For Ta2Fe4O9 (P-3c1), the biaxial strain in the (0001) plane is sought at which the density equals 7.227 g/cm³ to within 0.010 g/cm³. The calculations use PBE in VASP. The available settings are limited to -1.5, -0.75, 0, +0.75 and +1.5 %, and no runs can be made at other values.

At +1.5 %, the first calculation yields 7.075 g/cm³.

The value obtained is too low. Physically, stretching a crystal usually lowers its density. The search accordingly proceeds to +0.75 %, with a result of 7.127 g/cm³.

A linear estimate through the two latest runs gives about −0.69 %. The run at the nearest setting, −0.75 %, yields 7.231 g/cm³.

The result lies within the tolerance of the target value, so the search is complete after three runs.

The following table gives every run described so far, in order of execution.

| strain (%) | density (g/cm³) |
|---|---|
| 1.5 | 7.075 |
| 0.75 | 7.127 |
| −0.75 | 7.231 |